## A search of films that contain chromium for a specified maximum atomic spin moment

From 13 films that contain chromium, a crystal is to be identified whose maximum atomic spin moment is 3.48 μB, within 0.08 μB. The maximum atomic spin moment is obtained one candidate at a time from PBEsol calculations in Quantum ESPRESSO.

The mean nearest-neighbour distance of each candidate is known from earlier calculations and is listed below.

```
candidate,crystal structure,film,mean nearest-neighbour distance (Å)
CrPdSiSb(10-10),–,"7 Å, Si at the surface",2.52
TiCrO4(100),Cmmm,9.6 Å,1.85
TaCrC2(10-10),R-3m,5.3 Å,1.93
TiCrN2(110),P4/mmm,6.2 Å,2.04
CrPdSbAs(10-10),–,"7 Å, As at the surface",2.56
CrPbO4(010),Cmmm,6.7 Å,1.95
CrPdSbP(10-10),–,"7 Å, P at the surface",2.49
CrO2(100),P4_2/mnm,8.8 Å,1.82
BaCr2As2(101),I4/mmm,3.8 Å,2.58
Cr2SeO3(100),–,"9 Å, Se at the surface",1.92
CrAl2FeGe2(001),P-4m2,5.7 Å,2.56
Mn2CrSe3(100),Immm,3.7 Å,2.47
CrTe(11-20),NiAs type,6.0 Å,2.70
```

The choice is guided by earlier results for films that contain chromium: where the mean nearest-neighbour distance is larger, the maximum atomic spin moment is mostly larger as well.

For TiCrO4(100), the first candidate, the calculation gives 1.72 μB. To raise the result, the search moves to a larger mean nearest-neighbour distance: CrPdSiSb(10-10), with 2.52 Å, gives 2.93 μB. As the value falls short of the target, the next candidate should have a larger mean nearest-neighbour distance. This is CrTe(11-20), at 2.70 Å, which gives 3.45 μB. This crystal therefore satisfies the condition, and the search ends after three runs.